The task is to find the strain along [100] under uniaxial stress at which the mean nearest-neighbour distance of TiMoSi4 (Amm2) reaches 2.490 Å, within 0.001 Å. We answer it with PBE calculations in VASP 6.6.1. Calculations are available only at -1.5, -1, -0.5 and 0 %, so the answer has to be chosen from among these settings.

Starting at −0.5 %, the result is 2.497 Å.

As the value we have is too high, we use the fact that stretching a crystal usually moves its atoms apart to decide where to go next. This points to −1.5 %, for which the calculation gives 2.490 Å.

This is within the tolerance, so the search ends here after two runs.